**In search of the right strain along [001] under uniaxial stress: the volume per atom of Zr3HfO8 (Pmm2)**

At which strain along [001] under uniaxial stress does the volume per atom of Zr3HfO8 (Pmm2) come to 11.280 Å³, within 0.010 Å³? I tried to answer this with PBEsol calculations in VASP. The settings available to me were limited to 0, +1, +2 and +3 %.

The first calculation, at 0 %, comes out at 11.021 Å³. So far the value was too low. It is well established that stretching a crystal usually gives it more volume, so the next setting to try was +1 %, and it gave 11.106 Å³.

By a straight line through the last two points, the target should lie around +3.0 %. At +3 %, the nearest setting, the result is 11.281 Å³. That is close enough to the target of 11.280 Å³, so the search ends after three runs.